Question: which strain along [0001] under uniaxial stress gives HfB2 (P6/mmm) a maximum zone-centre phonon frequency without LO shift of 832.1 cm⁻¹, within 2.0 cm⁻¹? It is answered by runs with PBEsol in VASP 6.6.1. Runs can be done only at -3, -1.5, 0, +1.5 and +3 %.

The first run, at 0 %, gives 826.9 cm⁻¹. Since the value is too low and a single run gives no direction, a second run follows at -1.5 %, with 809.0 cm⁻¹.

The last step went the wrong way, so the next run is at +3 %, on the other side. It gives 846.1 cm⁻¹. Next comes +1.5 %, the available setting nearest to +1.3 %, where a straight line through the last two runs reaches the target. It gives 838.1 cm⁻¹. Neither 0 % nor +1.5 % gives a result within the tolerance, although the target of 832.1 cm⁻¹ lies between them and no setting exists in between. The nearer one is 0 %, which gives 826.9 cm⁻¹. Interpolating linearly, the target would be reached at about +0.7 %.